The search covers 12 crystals that contain strontium, with the goal of a formation energy of −2.53 eV/atom within 0.09 eV/atom. One candidate at a time is calculated with MS-B86bl, run in VASP 6.6.1. For each candidate, the volume per atom has been computed before. The following table lists these values.

\begin{tabular}{lrr}
\hline
candidate & structure & volume per atom (Å³) \\
\hline
BaSrO2 & P4/mmm & 19.9 \\
SrTiO3 & R-3 & 13.7 \\
Sr3SeS2 & P-3m1 & 29.6 \\
Sr2ZrHfO6 & I4/m & 14.1 \\
SrCaO2 & P4/mmm & 16.2 \\
SrMgO2 & P4/mmm & 14.4 \\
SrCaTi2O6 & R3 & 13.0 \\
SrAuAs & P6\_3/mmc & 25.2 \\
SrZrO3 & I4/mcm & 14.2 \\
SrS3 & Aea2 & 26.8 \\
SrCdO2 & P4/mmm & 15.7 \\
SrHfO3 & I4/mcm & 13.9 \\
\hline
\end{tabular}

Earlier results for crystals that contain strontium show that those with a larger volume per atom mostly have a higher formation energy. This trend guides the choice of the next candidate.

1. The first calculation, for SrCaO2, yields a formation energy of −2.69 eV/atom.
2. The result lies below the target, so the next choice is BaSrO2, with a larger volume per atom of 19.9 Å³. This gives −2.51 eV/atom.

Its result matches the target of −2.53 eV/atom within the tolerance, so the search stops after two runs with this crystal.